The goal was to identify which of 12 crystals of space group Pm-3m has a longitudinal speed of sound of 6.9 km/s to within 0.1 km/s. For this purpose, the longitudinal speed of sound was calculated with r2SCAN in GPAW 26.7.0, one candidate after another. The known values of the mean atomic mass for the candidates are collected in the following table.

\begin{tabular}{lr}
\hline
candidate & mean atomic mass (u) \\
\hline
Li4I3Br & 61 \\
Sc3MnS4 & 40 \\
Na3LiBr4 & 49 \\
CaSn3Se4 & 89 \\
Ca3AsCl3 & 43 \\
Lu3TlC & 148 \\
Ca3AsBr3 & 62 \\
ZnNi3C & 51 \\
Ca3SnSe4 & 69 \\
Ca3AsI3 & 82 \\
Ca3MgSe4 & 58 \\
YB6 & 22 \\
\hline
\end{tabular}

Earlier results for crystals of space group Pm-3m show that those with a higher mean atomic mass mostly have a lower longitudinal speed of sound, and this trend guided the choice among the candidates.

For the first candidate, Lu3TlC, we obtain a longitudinal speed of sound of 4.2 km/s. This is below the target, so we turned to a crystal with a lower mean atomic mass, namely CaSn3Se4 (89 u), which gives 4.1 km/s. The result for CaSn3Se4 did not follow the expected trend and moved away from the target, a reminder that the mean atomic mass is not all that matters. The search went on from there. As the value lies below the target, the search continued with Sc3MnS4, which has a lower mean atomic mass of 40 u and gives 6.9 km/s. This crystal is therefore the one sought, and the search ended after three runs.